Using the unnamed code with HSE12, we search for the biaxial strain in the (100) plane at which the volume per atom of TiPd (Pmma) equals 15.161 Å³ within 0.030 Å³. Calculations are possible at -1.2, 0, +1.2 and +2.4 %, but not at any setting in between.

At +2.4 %, the first calculation gives 15.671 Å³. The value so far is too high. Since stretching a crystal usually gives it more volume, the next setting should be 0 %, which gives 15.308 Å³.

A straight line through the last two runs reaches the target at about −1.0 %. The nearest available setting is −1.2 %, which gives 15.154 Å³. As this falls within the tolerance, we stop the search, having made three runs in total.

For reference, all of the runs are collected in the following table in the order they were made.

<table>
<tr><th>strain (%)</th><th>volume per atom (Å³)</th></tr>
<tr><td>2.4</td><td>15.671</td></tr>
<tr><td>0</td><td>15.308</td></tr>
<tr><td>−1.2</td><td>15.154</td></tr>
</table>